Screening crystals of four elements by volume per atom

Of 13 crystals of four elements, we looked for one with a volume per atom of 29.6 Å³ to within 0.7 Å³, calculating the volume per atom with PET-OMat-S+D3(BJ) in UPET 0.3.1 for one candidate at a time. The table gives the mean atomic mass of each candidate, known in advance.

```
candidate,structure,mean atomic mass (u)
Al2In4SbAs5,Cm,84.1
AlIn4Sb2P3,Cm,82.3
GaInSbAs,P3m1,95.3
MgZn3Be2Se6,P31m,59.4
Mg4Te2SeS,P-42m,57.9
Ba2SrTi3O9,P4mm,43.3
Cd4HgTeSe4,Cm,109.4
AlB3As2P2,Cm,33.9
Sr2ScTaO6,P4/mmm,49.7
TiSn3Se5S3,Pm,74.6
Sc2Al2GaSb5,Cm,82.2
AlGa4As3P2,R3m,59.3
Al2Tl2Se3S,P3m1,91.5
```

Earlier results for crystals of four elements showed that those with a higher mean atomic mass mostly had a larger volume per atom, and this guided the choice. For the first candidate, AlIn4Sb2P3, the volume per atom came out as 27.6 Å³. The value fell short of the target, so we moved to a higher mean atomic mass and took Al2Tl2Se3S (91.5 u), which gave 26.1 Å³. Contrary to the rule of thumb, Al2Tl2Se3S took the result further from the target. The mean atomic mass alone did not decide the outcome, and we continued. Since the result was too low, we chose Cd4HgTeSe4, with a higher mean atomic mass of 109.4 u. It gave 30.0 Å³. This was the crystal being looked for, and the search ended there.